# Finding a target surface energy among films with (010) faces that contain carbon

Which of 9 films with (010) faces that contain carbon has a surface energy of 2.42 J/m², within 0.08 J/m²? The surface energy is calculated with SevenNet-l3i5 in SevenNet, one candidate at a time. From earlier calculations, each candidate has a known mean nearest-neighbour distance:

| candidate | crystal structure | film | mean nearest-neighbour distance (Å) |
|---|---|---|---|
| Hf2TiCN2(010) | Imm2 | 4.5 Å | 2.1024 |
| Zr2HfCN2(010) | Imm2 | 9.1 Å | 2.2270 |
| Hf4CN(010) | Cmmm | 7.6 Å | 2.2183 |
| K4HfCS6(010) | Imm2 | 17.0 Å | 2.3903 |
| ZrTiMo2C4(010) | C2/m | 7.7 Å | 2.0907 |
| Zr2NbCN2(010) | Imm2 | 6.8 Å | 2.1988 |
| Ge7C(010) | Cm | 5.7 Å | 2.2383 |
| Hf2Ti2CN(010) | Cmmm | 7.6 Å | 2.1447 |
| Ti2WMoC4(010) | C2/m | 6.1 Å | 2.0416 |

Earlier results for films with (010) faces that contain carbon show that those with a larger mean nearest-neighbour distance mostly have a lower surface energy. This guides the choice.

For Ge7C(010), the first candidate, the surface energy is 0.59 J/m². Since the result falls short of the target, Ti2WMoC4(010) follows, with a smaller mean nearest-neighbour distance of 2.0416 Å, and yields 2.66 J/m². Drawing a straight line through the last two points suggests a mean nearest-neighbour distance of roughly 2.0644 Å, so ZrTiMo2C4(010) (2.0907 Å) is next. It gives 2.62 J/m². With the value too high, Hf2TiCN2(010) is tried next for its larger mean nearest-neighbour distance of 2.1024 Å. Result: 1.39 J/m². Outcome: no crystal found. The results and the guiding rule point to a mean nearest-neighbour distance between 2.0907 Å and 2.1024 Å for the wanted crystal, with 2.42 J/m² as the aim, yet no untried candidate lies in that interval. Runs made: four runs. Closest result: 2.62 J/m², for ZrTiMo2C4(010).